The density of GaSe (P-6m2) depends on the biaxial strain in the (0001) plane. Which biaxial strain in the (0001) plane gives 4.81 g/cm³, within 0.01 g/cm³? r2SCAN+D3(BJ) calculations in GPAW are used to find out. Runs are available only at 0, +1.2, +2.4 and +3.6 %.

At 0 %, the first run gives 5.04 g/cm³.

So far the value is too high. The search moves to +1.2 % because stretching a crystal usually lowers its density. Result: 4.96 g/cm³.

A linear estimate from the last two runs puts the target at about +3.5 %. The next run is at +3.6 %, the nearest setting. Result: 4.81 g/cm³.

That is close enough to 4.81 g/cm³. Search done after three runs.